We want the lattice parameter a of SiGeSn2 (P3m1) to come to 4.340 Å, give or take 0.020 Å, and we look for the share of Si replaced by Pb that does this. Each run is a PBEsol calculation in VASP 6.6.1. Only 0, 25, 50, 75 and 100 % can be chosen as settings for a run.

At 50 %, the starting point, the result is 4.391 Å. We are above the target and need a second point to find the direction. At 100 % the result is 4.527 Å. Drawing a straight line through the last two points, we expect the target at about 31 %. At 25 %, the nearest setting we can use, the result is 4.300 Å. The target of 4.340 Å falls between the results for 25 % and 50 %, but both miss it by more than the tolerance. Of the two, 25 % is closer, giving 4.300 Å. Interpolating linearly between them, we would reach 4.340 Å at about 36 %.